Task: determine the share of Al replaced by Ga for which the lattice parameter b of Al2O3 (C2/m) equals 3.029 Å to within 0.009 Å, using PBEsol calculations in VASP 6.6.1. We may carry out runs at 0, 25, 50, 75 and 100 % and at no intermediate or additional settings.

We start at 50 % and obtain 2.963 Å. Since the result falls short of the target and one run gives no direction, we next try 0 % and obtain 2.921 Å. Reversing direction, at 75 % the result is 3.006 Å. A straight line through the two latest results meets the target near 95 %, so the next run is at 100 %: 3.050 Å. So no available setting reaches 3.029 Å within the tolerance: 75 % and 100 % are neighbours whose results lie on either side of it. We settle on 100 %, the closer of the two, with 3.050 Å. By linear interpolation the target corresponds to about 88 %.

The following table sets out each run in turn, in the order in which the calculations were made.

```
share replaced (%)  b (Å)
50                  2.963
0                   2.921
75                  3.006
100                 3.050
```